The aim is to find the share of Ti replaced by Zr at which the lattice parameter a of Hf4Ti3IrSi8 (Pm) reaches 6.64 Å, within 0.01 Å. This is determined by calculations with PBEsol in the unnamed plane-wave code. Runs can be performed at 0, 33.3, 66.7 and 100 %, and at no other setting.

Run 1 is made at 33.3 % and gives 6.58 Å. Too low so far. The direction cannot be inferred from a single run, so the next run is at 66.7 %, with a result of 6.65 Å. This is within the tolerance, and the search was stopped after two runs.